**Adjusting strain along [110] under uniaxial stress to reach a target mean nearest-neighbour distance for TiNi4As2 (P4_2/mnm)**

I want the strain along [110] under uniaxial stress that brings the mean nearest-neighbour distance of TiNi4As2 (P4_2/mnm) to 2.396 Å, within 0.001 Å, and I find it through MACE-MPA-0 calculations in MACE. Only the following settings can be used for a run: -1.5, 0, +1.5 and +3 %.

My first run is at -1.5 % and gives 2.380 Å. At this point the result was too low. It is known that stretching a crystal usually moves its atoms apart, so the next run used 0 % and gave 2.387 Å. A linear estimate from the last two runs puts the target near +1.9 %, so I run at +1.5 %, the closest setting available. It gives 2.393 Å. Moving the same way again, I run at +3 %, since the last step did not go far enough. The result is 2.396 Å. The run at +3 % meets the target of 2.396 Å with 2.396 Å, after four runs in total.